Adjusting strain along [11-20] under uniaxial stress to reach a specified density in SnPbSe2 (R-3m)

The aim is to find the strain along [11-20] under uniaxial stress at which SnPbSe2 (R-3m) has a density of 7.011 g/cm³, within 0.005 g/cm³. Each run is an r2SCAN calculation in the unnamed plane-wave code. The available settings are 0, +1.2, +2.4 and +3.6 %, and runs at any other setting are not possible.

A first calculation at 0 % yields 7.078 g/cm³.

Value too high. The correction follows from the fact that stretching a crystal usually lowers its density, so +2.4 % is run next and gives 7.013 g/cm³. This is within the tolerance, and the search ends after two runs.